**A wanted ionisation energy and where to find it among films that contain tellurium**

Using PBE in SIESTA 5.4.2, we calculate the ionisation energy of 13 films that contain tellurium one at a time until we find one that reaches 5.160 eV within 0.050 eV. Before these calculations were made, the crystal structures had been relaxed with a different method, PBEsol.

Earlier calculations provide the band gap for each of the candidates, and we collect these values in the table that follows.

| candidate | crystal structure | film | band gap (eV) |
|---|---|---|---|
| Pb3TeSe2(010) | P2_1/m | 4.4 Å | 1.471 |
| MgZnHgTe3(100) | Imm2 | 11.2 Å | 1.501 |
| Zn2TeS(11-20) | R3m | 6.1 Å | 1.918 |
| GeSb2Te2Se2(0001) | R-3m | 13.0 Å | 0.492 |
| MgTe(10-10) | wurtzite | 4.0 Å | 3.134 |
| MgZnTe2(11-20) | R3m | 6.6 Å | 2.115 |
| Cd2Pb3Te4Se(11-20) | R-3m | 8.8 Å | 0.762 |
| Mn3Cd2Te5(11-20) | R3m | 4.5 Å | 0.512 |
| Na2Li2TeSe(11-20) | R3m | 4.7 Å | 2.664 |
| AlCuTe2(11-20) | P3m1 | 8.5 Å | 0.985 |
| Pb3Te2Se(001) | Immm | 20.1 Å | 0.165 |
| Cd5TeSe2S2(100) | I-4m2 | 6.5 Å | 1.369 |
| HgPb3Te3Se(010) | Amm2 | 12.1 Å | 1.059 |

Within films that contain tellurium, earlier results show that a higher ionisation energy is mostly found together with a larger band gap, and we let this guide the choice. Beginning with HgPb3Te3Se(010), we find an ionisation energy of 4.616 eV. Since the value is too low, the search turns to a larger band gap, choosing Zn2TeS(11-20) (1.918 eV). It gives 5.481 eV. The straight line through the two most recent results reaches the target at a band gap of about 1.599 eV. Choosing the nearest remaining crystal, MgZnHgTe3(100) with 1.501 eV, we find 5.127 eV. The result lies close enough to the target of 5.160 eV, and this crystal is therefore the one sought.